This search goes through 10 crystals of three elements to find one with a band gap of 0.521 eV, within 0.100 eV. Candidates are calculated one by one with HSE06, using VASP 6.6.1. The structures used here are not relaxed with the same method. They were relaxed earlier with PBEsol.

The table below lists the mean atomic mass of each candidate, which is already known.

| candidate | mean atomic mass (u) |
|---|---|
| KLiS2 (P6_3/mmc) | 28 |
| SrCaSn (Pnma) | 82 |
| TiZnO3 (R3c) | 32 |
| AlInO2 (P6_3/mmc) | 43 |
| AlB2As3 (P3m1) | 46 |
| BaTaO3 (cubic perovskite) | 73 |
| HgSiSe (P2_1/m) | 103 |
| ZnCr2Se4 (spinel) | 69 |
| Al2CdS4 (spinel) | 42 |
| Mg2Ni3O8 (P6_3mc) | 27 |

Among crystals of three elements, a higher mean atomic mass mostly goes with a smaller band gap, as earlier results show. We use this to choose among the candidates.

The first calculation is for Al2CdS4 and gives 3.536 eV.

To lower the result, we choose a higher mean atomic mass. The candidate SrCaSn (82 u) gives 0.593 eV.

The result lies within the tolerance around the target, which makes this crystal the answer to the search.